**Solution sheet: volume per atom and the band gap of ZnO (rock salt)**

Goal: the volume per atom where ZnO (rock salt)'s band gap comes to 1.31 eV, within 0.04 eV. Calculations are done with r2SCAN in the unnamed plane-wave code. Runs are possible only at 9.132, 9.233, 9.423, 9.697, 10.298 and 10.648 Å³.

First run: 9.132 Å³. Result: 1.88 eV. The first value was too high, and it came from an end setting. Only one direction is open. The next run uses 9.423 Å³ and gives 1.72 eV. The last two runs give a straight line. It reaches the target at about 10.17 Å³. We run at 10.298 Å³, the nearest setting, and get 1.29 eV. This meets the target. At 10.298 Å³ the value is 1.29 eV.